## Searching crystals of two elements for a given maximum zone-centre phonon frequency without LO shift

To find which of 12 crystals of two elements reaches a maximum zone-centre phonon frequency without LO shift of 159.89 cm⁻¹ (within 20.00 cm⁻¹), I calculated candidates one after the other using r2SCAN in the unnamed plane-wave code. Here is the bulk modulus for each candidate, taken from earlier calculations:

| candidate | structure | bulk modulus (GPa) |
|---|---|---|
| YIn3 | Cu3Au type | 60.4 |
| CuRu3 | P-6m2 | 268.4 |
| ZnS | wurtzite | 78.2 |
| VN | WC type | 356.9 |
| YPt3 | Cu3Au type | 185.5 |
| LuAl2 | cubic Laves | 91.2 |
| V2B | CdI2 type | 194.4 |
| WSi2 | P6_222 | 237.8 |
| SiC | zinc blende | 227.4 |
| NbAl5 | P-3m1 | 102.8 |
| Gd2O3 | P-4m2 | 112.6 |
| YCd3 | Fm-3m | 65.1 |

Among crystals of two elements, a higher bulk modulus has mostly gone with a higher maximum zone-centre phonon frequency without LO shift in earlier results. That steered which candidate I picked next.

LuAl2 came first and gave 431.29 cm⁻¹.

That is too high, so the next candidate needed a lower bulk modulus: YIn3, with 60.4 GPa. It gave 164.28 cm⁻¹.

That matches the target of 159.89 cm⁻¹, so the search among the crystals ended here after two runs.